This section describes a search among 16 crystals that contain fluorine for one whose volume per atom equals 12.5 Å³, within 0.4 Å³. Each candidate is calculated individually with PBEsol in VASP.

The table below gives the known mean atomic mass of every candidate.

| candidate | mean atomic mass (u) |
|---|---|
| BaCdF4 (P4/mmm) | 54 |
| BeF2 (P6_222) | 16 |
| BaSr3F8 (Pm-3m) | 46 |
| Sc2In2N3F3 (C2) | 42 |
| CsSrF3 (cubic perovskite) | 56 |
| Rb2AgPdF6 (I4/mmm) | 50 |
| RbCdCO3F (P-6m2) | 40 |
| KMnF3 (cubic perovskite) | 30 |
| AlTlF4 (P4/mmm) | 51 |
| Y3SiGeF (P-4m2) | 64 |
| TaNbO4F2 (Pmma) | 47 |
| K2AgWF6 (Fm-3m) | 48 |
| KAlF4 (Cmmm) | 24 |
| Ba2Zr2N3F3 (P-4m2) | 56 |
| LaPrCF (R3m) | 78 |
| ZrNF (P2_1/c) | 41 |

Among crystals that contain fluorine, a higher mean atomic mass has mostly been found together with a larger volume per atom in earlier results, and the search is directed accordingly.

For BaCdF4, the first crystal considered, the calculation gives 16.0 Å³. This is too high, so a crystal with a lower mean atomic mass is chosen next: RbCdCO3F, with a mean atomic mass of 40 u. It gives 14.6 Å³. Fitting a straight line to the last two points gives a mean atomic mass of roughly 19 u for the target. Among the candidates left, BeF2, with 16 u, is closest. Its result is 12.3 Å³. This crystal meets the criterion, and no further candidates need to be examined.